Which of the 13 crystals that contain tungsten reaches a density of 4.1 g/cm³, within 0.3 g/cm³? The candidates are calculated in turn with rev-vdW-DF2, using CP2K. The candidates and their known mean atomic mass are as follows.

| candidate | structure | mean atomic mass (u) |
|---|---|---|
| WSeS | P6_3mc | 98.29 |
| WSe2 | R3m | 113.93 |
| PdWSeS3 | P3m1 | 77.57 |
| PtWSe2S2 | C2/m | 100.16 |
| CrW3O12 | Cm | 49.72 |
| WMoS6 | P4cc | 59.02 |
| Zr2VWN4 | Cm | 59.16 |
| RhIrW6 | Pm-3 | 174.77 |
| WPBr | P-6m2 | 98.24 |
| ZrW2S6 | P-3m1 | 72.36 |
| Hf2TaNbWC5 | Cm | 87.47 |
| Nb2WMoSe8 | Pmm2 | 91.45 |
| W3MoSe2S6 | Imm2 | 83.15 |

The choice is guided by earlier results for crystals that contain tungsten, which show that those with a higher mean atomic mass mostly have a higher density. Starting with PdWSeS3, the density is found to be 6.7 g/cm³. Since the value lies above the target, WMoS6 follows, with its lower mean atomic mass of 59.02 u. It yields 4.0 g/cm³. The result falls within the tolerance, and the search among the crystals stops here after two runs.